The aim is to find, among 8 crystals of two elements, one with a band gap of 0.295 eV, within 0.060 eV. Candidates are calculated one by one with revPBE+D3(BJ) in Quantum ESPRESSO. All calculations start from structures previously relaxed with PBE+D3(BJ).

For all candidates, the mean atomic mass is known beforehand:

```
candidate	structure	mean atomic mass (u)
Sb2Se3	Pnnm	96
GaS	P6_3/mmc	51
Sb2Te3	R-3m	125
As8Te9	R-3m	103
SeS2	C2	48
Bi2Te3	R-3m	160
In2Te3	R-3m	122
CdCl2	R-3m	61
```

The choice follows a trend seen in earlier results for crystals of two elements: where the mean atomic mass is higher, the band gap is mostly smaller.

1. Run 1 is CdCl2. Its band gap is 3.587 eV.
2. The result exceeds the target. Next is a crystal with a higher mean atomic mass, Bi2Te3 (160 u), which gives 0.286 eV.

The target value 0.295 eV is met by this crystal, and the search stops.